In this section I look for the pressure that brings the volume per atom of Ti2Ta3NbC6 (C2) to 10.74 Å³, within 0.03 Å³, with calculations done in CP2K 2026.2 at the optB88-vdW level. Only the settings 0, 5, 10 and 20 GPa were available for the runs.

I started with a run at 0 GPa, which gives 10.91 Å³. Physics gives a clear hint here: pressure lowers the volume per atom. With the value too high, the next setting to try was 10 GPa, and it produced 10.57 Å³.

A linear estimate from the last two runs puts the target near 5.0 GPa, so I chose the nearest available setting, 5 GPa, where the result is 10.73 Å³. This is close enough to the target of 10.74 Å³, so the search ended after three runs.